I looked for the strain along [0001] under uniaxial stress at which the volume per atom of GaInN2 (R3m) reaches 13.40 Å³, within 0.01 Å³, by calculating it with PBEsol in Quantum ESPRESSO 7.5. Only -0.5, 0, +0.5 and +1 % can be used as settings.

At +1 %, the first calculation yields 13.43 Å³. I found the value to be too high. As stretching a crystal usually gives it more volume, the next setting to try was 0 %, and it gave 13.36 Å³. Drawing a straight line through the two most recent results puts the target at roughly +0.57 %. The nearest setting I can use is +0.5 %. It gives 13.39 Å³. That is close enough to the target of 13.40 Å³, and no further runs were needed.